Which of the 11 crystals of space group P-43m that contain carbon has a minimum optical phonon frequency of 389.6 cm⁻¹? A result within 10.0 cm⁻¹ is accepted, and the minimum optical phonon frequency is obtained for each candidate separately from PBE calculations in VASP. The following values of the bulk modulus are available from earlier calculations.

\begin{tabular}{lr}
\hline
candidate & bulk modulus (GPa) \\
\hline
GePb4C3 & 61 \\
GeC7 & 318 \\
SiC7 & 334 \\
GeSn4C3 & 90 \\
Ge3C5 & 207 \\
SnC7 & 265 \\
SiSn3C4 & 142 \\
Sn5C3 & 79 \\
Si4GeC3 & 152 \\
Si3C5 & 238 \\
Ge5C3 & 122 \\
\hline
\end{tabular}

For crystals of space group P-43m that contain carbon, earlier results indicate that the minimum optical phonon frequency is mostly higher where the bulk modulus is higher. This trend is used in choosing the next candidate.

Si3C5 is calculated first. The result is 378.2 cm⁻¹. Since the result falls short of the target, the next candidate should have a higher bulk modulus. SnC7 is chosen (265 GPa), and 303.6 cm⁻¹ is obtained. For SnC7, the value departs from the target instead of approaching it, which shows that the bulk modulus is not the only factor. The search goes on. As the result is too low, GeC7 is taken next, its bulk modulus of 318 GPa being higher. The calculation gives 396.4 cm⁻¹. The search is concluded here, as this crystal gives the required value.